Which of 12 crystals that contain nitrogen had a band gap of 3.33 eV, within 0.10 eV? To find out, we calculated the band gap of one candidate at a time, using PBE0 in VASP 6.6.1. The structures used here came from an earlier relaxation with r2SCAN.

Before starting, we collected the known mean atomic mass of each candidate in a table.

| candidate | structure | mean atomic mass (u) |
|---|---|---|
| GaAl3N4 | Cm | 26 |
| Sc3Si2N3O4 | I-4m2 | 25 |
| AlIn5N6 | P31m | 57 |
| AlBAsN | R3m | 32 |
| Sc3Al3Ga5BN12 | P31m | 31 |
| Sc3AlN4 | C2/m | 27 |
| Sc3AlGaN5 | I4mm | 30 |
| YSc4N5 | C2/m | 34 |
| Al5InP4N2 | Pm | 33 |
| Al6As3P2N | P31m | 39 |
| YSc4In3N8 | Pm | 45 |
| In5BN6 | P31m | 56 |

Our choice was guided by earlier results for crystals that contain nitrogen. In those, a higher mean atomic mass had mostly come with a smaller band gap. The search started with Sc3AlGaN5. The calculation gave 2.14 eV. The last value was too low, so we looked for a lower mean atomic mass. With 25 u, Sc3Si2N3O4 fit, and it gave 3.38 eV. Since this matched the target of 3.33 eV closely enough, we had found the crystal we wanted.